### Finding the pressure that sets the lattice parameter c of AlIn7As6P2 (Pm)

Question: at which pressure does the lattice parameter c of AlIn7As6P2 (Pm) reach 12.14 Å, within 0.02 Å? We answer this with PBE calculations in Quantum ESPRESSO. Runs can be done at 0, 2, 4 and 6 GPa and nowhere else. Any answer has to come from one of these settings.

The first run, at 6 GPa, gives 11.75 Å. So far the result is too low. From physics, pressure usually shortens the lattice parameters. The next setting is chosen on the side this points to. 2 GPa gives 11.97 Å. A straight line through the last two runs reaches the target at about -1.1 GPa. The nearest available setting is 0 GPa, which gives 12.13 Å. The result falls within the tolerance. The search is done, with three runs in total.

The runs above are summed up in the next table. Rows follow the order of the runs.

| pressure (GPa) | c (Å) |
|---|---|
| 6 | 11.75 |
| 2 | 11.97 |
| 0 | 12.13 |